Calculations with PBEsol in VASP were used to establish at which share of Se replaced by Te the lattice parameter a of SrSe (rock salt) comes to 6.5810 Å, with a tolerance of 0.0200 Å. Of all conceivable settings, runs are possible only at 0, 25, 50, 75 and 100 %.

The first setting tested was 50 %, giving 6.4256 Å. The value falls short of the target, and with a single point the direction of change is unknown. A second calculation at 75 % gave 6.5240 Å. From a straight line through the last two points, the target is expected at approximately 89 %, so the nearest available setting, 100 %, was used next, giving 6.6141 Å. Between 75 % and 100 %, two adjacent settings, the target of 6.5810 Å is crossed, but neither result is close enough to it. The nearest value is 6.6141 Å, for 100 %. By linear interpolation, the target would be reached at about 91 %.